Among 10 films with (110) faces, which one has an ionisation energy of 5.0 eV, within 0.2 eV? Calculations with revPBE in SIESTA 5.4.2 check one candidate at a time. The crystal structures were relaxed beforehand with a different method, PBE.

Earlier calculations provide the band gap. The table shows it for each candidate.

| candidate | crystal structure | film | band gap (eV) |
|---|---|---|---|
| K3Ag2Cl5(110) | – | 11 Å, Ag at the surface | 2.54 |
| K3Na2Cl5(110) | – | 11 Å, Na at the surface | 4.18 |
| Sc4InN5(110) | I4/mmm | 6.8 Å | 1.04 |
| LaSO(110) | Cmce | 10.9 Å | 1.89 |
| KCl(110) | – | 11 Å, K at the surface | 4.74 |
| Ca3BN3(110) | P4/mmm | 5.1 Å | 1.29 |
| Pb2SeS(110) | P4/mmm | 9.2 Å | 0.85 |
| TiSiO4(110) | I4_1md | 4.4 Å | 3.31 |
| SiC(110) | zinc blende | 10.8 Å, H-capped | 1.88 |
| TaBiO4(110) | I4_1/amd | 10.6 Å | 2.99 |

We choose by band gap. For films with (110) faces, a larger band gap has mostly gone with a higher ionisation energy.

The calculation for TaBiO4(110) comes first. It gives an ionisation energy of 7.1 eV.

The value is too high. A smaller band gap should help, so we try Sc4InN5(110) (1.04 eV). It gives 3.5 eV.

Linear estimate for the band gap: about 1.85 eV. Nearest remaining candidate: SiC(110), with 1.88 eV. Result: 5.0 eV.

So this is the crystal we wanted. It meets 5.0 eV.